The search covers 8 crystals that contain tin. Target: a volume per atom of 18.44 Å³, within 0.50 Å³. Each candidate is calculated in turn, with PBEsol in CP2K. Each candidate's mean atomic mass is listed below. No calculation is needed for it.

\begin{tabular}{lrr}
\hline
candidate & structure & mean atomic mass (u) \\
\hline
CaLaSn6 & P4/mmm & 111 \\
LaRhSn & P-62m & 120 \\
GeSnC6 & P-42m & 33 \\
ZnGa2SnN4 & I-42m & 47 \\
SnPb3C2 & P-3m1 & 127 \\
Ge3SnS4 & Cmmm & 58 \\
SnC & wurtzite & 65 \\
Ti3SnS8 & P-4 & 43 \\
\hline
\end{tabular}

Among crystals that contain tin, a higher mean atomic mass mostly goes with a larger volume per atom. Earlier results show this. The choice of candidate follows it.

GeSnC6 is calculated first. It gives 9.52 Å³. Too low. SnC, with a higher mean atomic mass of 65 u, comes next. It yields 16.54 Å³. The result is too low. Next is CaLaSn6, with a higher mean atomic mass (111 u). It gives 27.62 Å³. The target of 18.44 Å³ was not reached. The results point to a mean atomic mass between 65 u and 111 u for the wanted crystal. This follows from the rule that guided the search. No untried candidate has a mean atomic mass in that window. The best result was 16.54 Å³, for SnC.